The question here is which of 17 crystals that contain tellurium has a density of 4.77 g/cm³, within 0.10 g/cm³. We calculate the density one candidate at a time with r2SCAN+D3(BJ) in the unnamed plane-wave code. For every candidate we already know the mean atomic mass, listed below.

```
candidate,structure,mean atomic mass (u)
ZnHgTeSe,R3m,118.1
MoTeSe,Pnma,100.8
ZnHg4Te4Se,R3m,145.7
Ga2TeSe,P6_3mc,86.5
BiSbTe2S,R3m,123.6
TeH2C6S2I2,P-1,40.0
TiW3Te4S4,Pm,103.2
Bi3Te2S,P-3m1,152.4
ZrTe2,Pa-3,115.5
In2Te3,Cmc2_1,122.5
TiTeS,Cm,69.2
In8TeSe6S,Cm,97.0
Hf2TeSe2S,P3m1,112.4
AlGa3Te10,P1,108.0
Ga3Tl3TeSe5,Cm,112.1
As2Te3,R-3m,106.5
WTeSe,R3m,130.1
```

For crystals that contain tellurium, earlier results suggest that a higher mean atomic mass mostly goes with a higher density. That tells us which candidate to try. Our first choice is ZnHg4Te4Se, and we get 7.50 g/cm³. The result exceeds the target. The next choice, In8TeSe6S, has a lower mean atomic mass of 97.0 u and gives 5.37 g/cm³. From the last two results, a straight line says we need a mean atomic mass of roughly 83.3 u. Among the remaining crystals, Ga2TeSe is nearest with 86.5 u. Its result is 5.22 g/cm³. Too high. TiTeS, whose mean atomic mass is 69.2 u, is lower in mean atomic mass and gives 4.82 g/cm³. That matches the target of 4.77 g/cm³, and we can stop after four runs.